## Finding the biaxial strain in the (0001) plane that gives HfN (NiAs type) a chosen mean nearest-neighbour distance

We want to find the biaxial strain in the (0001) plane at which HfN (NiAs type) has a mean nearest-neighbour distance of 2.2696 Å, within 0.0010 Å. To find it, we use calculations with PBE, carried out in Quantum ESPRESSO 7.5. Calculations are available only at the following settings: -1, -0.5, 0, +0.5 and +1 %.

Our starting point is 0 %, which gives 2.2746 Å. The value so far is too high. Since stretching a crystal usually moves its atoms apart, the next setting should lie on the side this indicates, so we try -1 %. It gives 2.2638 Å.

A straight line through the last two runs reaches the target at about -0.46 %. The nearest available setting is -0.5 %, which gives 2.2691 Å. This is within the tolerance of the target, so the search ends here.